For TiMoN2 (Pmm2), the biaxial strain in the (100) plane is sought at which the volume per atom comes to 10.03 Å³ within 0.02 Å³. The runs use PET-OMat-S in UPET 0.3.1. Calculations are available only at the following settings: -1, 0, +1 and +2 %.

The search begins at 0 %, with a result of 9.87 Å³. The value so far is too low. Since stretching a crystal usually gives it more volume, the next run uses +1 %, which gives 10.03 Å³. That meets the target: at +1 % the value is 10.03 Å³, after two runs.